The question here is at which biaxial strain in the (0001) plane the volume per atom of ReWMo2S8 (P3m1) reaches 17.695 Å³, within 0.040 Å³. I answered it with PBE+D3(BJ) calculations in GPAW 26.7.0. I should say that runs are possible at 0, +0.75, +1.5 and +2.25 % and at nothing in between.

The first run, at +2.25 %, gave 17.790 Å³. Up to now the value is too high. It is known that stretching a crystal usually gives it more volume. Following that, the search moves on to +1.5 %, where the result is 17.574 Å³. The search ends without a setting that meets the tolerance. The target of 17.695 Å³ falls between the results for +1.5 % and +2.25 %, which are neighbours among the available settings, yet neither is close enough. The nearer one is +2.25 %, with 17.790 Å³, and a straight line between the two results reaches the target at about +1.92 %.